Finding the pressure that gives AlGaBN3 (P3m1) the wanted lattice parameter a

At which pressure does the lattice parameter a of AlGaBN3 (P3m1) come to 2.970 Å, within 0.001 Å? Calculations with PBE in VASP answer this. Runs are possible at 0, 1.5, 3, 4.5 and 6 GPa and at no other setting.

Starting at 1.5 GPa, the calculation gives 2.985 Å. So far the result is too high. It is known that pressure usually shortens the lattice parameters, and this points to 3 GPa as the next setting. That run gives 2.978 Å. A straight line through the last two runs reaches the target at about 4.7 GPa. The nearest available setting is 4.5 GPa, which gives 2.970 Å. This is within the tolerance, so the search ends here after three runs.